In this protocol the biaxial strain in the (001) plane is varied until the band gap of Ge3SnTe4 (Cm), calculated with LDA in SIESTA, matches 0.344 eV within 0.006 eV. The structures used here were not relaxed in the present calculations but had previously been relaxed with r2SCAN. Only the settings -1.5, -1, -0.5 and 0 % are admissible in the runs, which means that the search proceeds over these values alone.

We begin at 0 %, where the calculation yields 0.466 eV. The extreme setting used in the first run produced a value that was too high, which leaves only one side of the range open. The run with -1 % follows and gives 0.383 eV. From a straight line through the last two points, the target should lie at about -1.47 %. The closest setting that can be used is -1.5 %, which yields 0.341 eV. That is close enough to the target, so the search stops at this point, having taken three runs.